# Finding the strain along [11-20] under uniaxial stress that gives Co8RhRu (P3m1) the transverse strain we want

We want the strain along [11-20] under uniaxial stress at which the transverse strain of Co8RhRu (P3m1) reaches 0.298 %, within 0.060 %, and we find it with PBE calculations in VASP 6.6.1. We can only run calculations at -2, -1, +1 and +2 %, so those are the settings we have to work with.

Running first at +2 %, we get -0.575 %.

Right now we are too low. Here the physics helps: a crystal that is stretched in one direction usually shrinks across it. That points us to -1 %, which gives 0.281 %.

We are within the tolerance now, so we can stop. In total it takes two runs.